Calculations with PBE in CP2K are used to find the strain along [1-100] under uniaxial stress at which the density of Cs2O (R-3m) comes to 3.92 g/cm³, within 0.01 g/cm³. Calculations can be run only at the settings -3, -1.5, 0, +1.5 and +3 %, so the answer has to be taken from among these values.

The first run, at +1.5 %, gives 3.86 g/cm³. Here the value is too low, and stretching a crystal usually lowers its density. This points to 0 % as the next setting, which yields 3.89 g/cm³. Drawing a straight line through the two latest points puts the target at roughly -1.5 %. At -1.5 %, the nearest available setting, the result is 3.92 g/cm³. This is within the tolerance of the target, so the search ends after three runs.

All runs from the preceding steps appear in the table below, kept in the order in which they were made.

```
strain (%)  density (g/cm³)
1.5                    3.86
0                      3.89
-1.5                   3.92
```